In this exercise, we search 10 crystals of space group P3m1 for one with a shear modulus of 123.73 GPa, to within 1.00 GPa. Each candidate is calculated separately with HSE06 in VASP. We start from the mean nearest-neighbour distance of each candidate, which earlier calculations provide. The values are collected below.

| candidate | mean nearest-neighbour distance (Å) |
|---|---|
| SrMg2AsP | 2.73 |
| MgZnS2 | 2.38 |
| GaInP2 | 2.41 |
| Cd2SeS | 2.58 |
| AgGaS2 | 2.45 |
| AlAgS2 | 2.41 |
| YBiO3 | 2.29 |
| CaMg2AsP | 2.69 |
| GaAlN2 | 1.90 |
| MgZnO2 | 1.98 |

For crystals of space group P3m1, a larger mean nearest-neighbour distance mostly goes with a lower shear modulus, according to earlier results. This helps us decide which candidate to try.

We start with MgZnS2. Its shear modulus is 25.64 GPa.

The value is too low, so we choose GaAlN2, which has a smaller mean nearest-neighbour distance of 1.90 Å. The calculation gives 123.23 GPa.

That meets the target of 123.73 GPa within the tolerance, so this is the crystal we wanted.